Question: which biaxial strain in the (0001) plane brings the in-plane stress of Ni4Si3Ge (R3) to 1.84 GPa, within 0.20 GPa? We use PBE calculations in the unnamed plane-wave code to find out. The available settings are -1, -0.5, +0.5 and +1 %. No other values can be used.

The first run is at −1 %. It gives −2.44 GPa. The value so far is too low. Since more stretching needs more tensile stress, we move to +0.5 %. It gives 1.15 GPa. From the last two runs, a straight line points to about +0.79 %. We use +1 %, the nearest available setting. The result is 2.24 GPa. We stop here. The target of 1.84 GPa lies between the values from +0.5 % and +1 %, and no setting lies between them. Both values are outside the tolerance. +1 % comes closest with 2.24 GPa. Interpolation gives an estimate of about +0.82 %.